Dependence of the volume per atom of InP (zinc blende) on the pressure

For InP (zinc blende), the pressure is varied until the calculated volume per atom equals 24.68 Å³ within 0.10 Å³. All runs use r2SCAN in GPAW 26.7.0. Calculations are available only at the settings 0, 2, 4 and 6 GPa.

The first run, at 0 GPa, gives 25.72 Å³. The value so far is too high. Since pressure lowers the volume per atom, the next run used 4 GPa, which gave 24.42 Å³. With the target between the values found at 0 GPa and 4 GPa, the next setting is 2 GPa, between these two. The result is 25.02 Å³. Although the target of 24.68 Å³ lies between the results for 2 GPa and 4 GPa, which are adjacent settings, neither result is within the tolerance. Of the two, 4 GPa comes closest, giving 24.42 Å³. Interpolating linearly between them, the target would be reached at about 3.1 GPa.